The aim is to find the pressure at which GaIn5Sb6 (P3m1) has a mean nearest-neighbour distance of 2.734 Å to within 0.006 Å. Each run is a PBEsol calculation in GPAW. Only 0, 2, 4, 6 and 8 GPa can be used as settings for the runs.

Starting from 0 GPa gives 2.769 Å. Because pressure usually brings the atoms closer together, a value that is too high points to 2 GPa as the next setting. That run gives 2.733 Å. The tolerance is met, and the search concludes. Between the runs, interpolation gives about 1.94 GPa for exactly 2.734 Å.